The aim is to find the biaxial strain in the (100) plane that gives TiSi (Pnma) a mean nearest-neighbour distance of 2.4959 Å, within 0.0020 Å. This is worked out with a series of calculations using PET-MAD-S 1.6 in UPET. Results can be obtained for -0.8, 0, +0.8 and +1.6 % and nothing in between.

The search opens at 0 %, with a result of 2.4722 Å. With the current value too low, we can use a simple physical fact. Stretching a crystal usually moves its atoms apart. Following this, the search moves to +0.8 % and obtains 2.4868 Å. Drawing a straight line through the last two results puts the target near +1.30 %. We take +1.6 %, the closest setting on offer, and get 2.4963 Å. This meets the target of 2.4959 Å within the tolerance, so no further runs are needed. In all, the search took three runs.